## Adjustment of pressure to reach the required density of TiWO5 (Pm)

Calculations with r2SCAN in VASP were run to find the pressure that brought the density of TiWO5 (Pm) to 6.287 g/cm³ within 0.010 g/cm³. The calculations could be set up at 0, 2.5, 5 and 7.5 GPa and at no other settings.

At 0 GPa, the initial run yielded 6.182 g/cm³. The last result was too low. The next setting, 5 GPa, was chosen on the side indicated by the fact that pressure raises the density. It gave 6.379 g/cm³. A straight-line estimate through the last two results gave roughly 2.7 GPa. Rounded to the nearest available setting, 2.5 GPa, this yielded 6.287 g/cm³. The result met the target of 6.287 g/cm³ within the tolerance, so no further runs were made.